# The strain along [110] under uniaxial stress at which Al2AsP (P-4m2) reaches a target band gap

The band gap of Al2AsP (P-4m2) is to be brought to 1.205 eV, within 0.005 eV, by adjusting the strain along [110] under uniaxial stress. Each setting is calculated with PBE using VASP 6.6.1. Calculations are available only at the following settings: -1.5, -1, -0.5 and 0 %.

The first setting tried is 0 %, and the value there is 1.268 eV.

The search proceeds to -0.5 % and obtains 1.237 eV. This follows from the first run, made at the edge of the range, having returned too high a value, which left only one side to explore.

The last two runs, joined by a straight line, point to about -1.02 %. The nearest setting that can be used is -1 %, giving 1.207 eV.

This value is acceptable, being within the tolerance, and the search concludes with three runs in all.